# Finding the biaxial strain in the (0001) plane at which Zn3SeS2 (P3m1) reaches a target density

The task is to bring the density of Zn3SeS2 (P3m1) to 4.32 g/cm³, within 0.01 g/cm³, by changing the biaxial strain in the (0001) plane. Each run is a PBE calculation in VASP 6.6.1. The choice is limited to 0, +1.5, +3 and +4.5 %. A run at a setting in between is not possible.

We start at 0 %. The result is 4.40 g/cm³. So far the result is too high. Because stretching a crystal usually lowers its density, the next setting is +3 %. It gives 4.23 g/cm³.

We draw a straight line through the last two results. It meets the target near +1.4 %. We run at +1.5 %, the closest setting, and get 4.32 g/cm³. This meets the target. The search is over after three runs.